Searching crystals of four elements for a given longitudinal speed of sound

Which of 16 crystals of four elements has a longitudinal speed of sound of 7.440 km/s, to within 0.100 km/s? The longitudinal speed of sound is calculated with PET-OMat-S in UPET, one candidate at a time. The table lists the volume per atom for each candidate, taken from earlier calculations.

```
candidate            volume per atom (Å³)
ZrIrMo2Si4 (Pm)                     15.00
AlInCdO4 (R3m)                      12.70
Cd3SnTe2S2 (P4/mmm)                 26.19
HfTaRu4Si4 (P4/mmm)                 15.27
Na3CaYS4 (P-43m)                    27.53
ZrFe3Mo3Ge6 (Cmm2)                  15.51
HfTaNbC3 (P-3m1)                    11.68
Ti2PdPtGe4 (Pm)                     16.98
AlNi2SbO6 (R3)                      10.27
BeCu2SnSe4 (Ama2)                   22.21
Co2Ni2PdSi10 (Imm2)                 13.58
GaIn4Sb3As2 (Cm)                    32.32
ScCuTeS (Pmm2)                      22.18
B3SbAsP (Imm2)                      14.57
NiMoPb2O6 (Fm-3m)                   12.82
In2NiAgAu (P3m1)                    19.58
```

In earlier results for crystals of four elements, the longitudinal speed of sound was mostly lower where the volume per atom was larger. This rule, limited to crystals of four elements, informs the selection.

1. First candidate: Na3CaYS4. It gives 5.116 km/s.
2. Too low. The next candidate should have a smaller volume per atom, so Ti2PdPtGe4 (16.98 Å³) is tried. It gives 4.396 km/s.
3. This breaks the rule of thumb, as Ti2PdPtGe4 lies further from the target. Volume per atom is not everything, so the search carries on. Since the value is too low, AlNi2SbO6 is chosen for its smaller volume per atom of 10.27 Å³. Its result is 7.466 km/s.

The crystal matches the target of 7.440 km/s, so no further crystals need checking.